The question here is which strain along [010] under uniaxial stress brings the uniaxial stress of HfTi2MoC4 (C2/m) to -5.34 GPa, with a tolerance of 1.00 GPa. The runs were done with PBEsol in VASP 6.6.1. The set of possible settings is limited to -2.4, -1.2, +1.2 and +2.4 %.

At -2.4 %, the first result is -11.81 GPa.

So far the result is too low, and more stretching needs more tensile stress. That points to +1.2 % as the next setting. It gives 5.56 GPa.

A straight line through the last two runs reaches the target at about -1.1 %. The nearest available setting is -1.2 %, which gives -5.79 GPa.

This is within the tolerance, so the search ends here.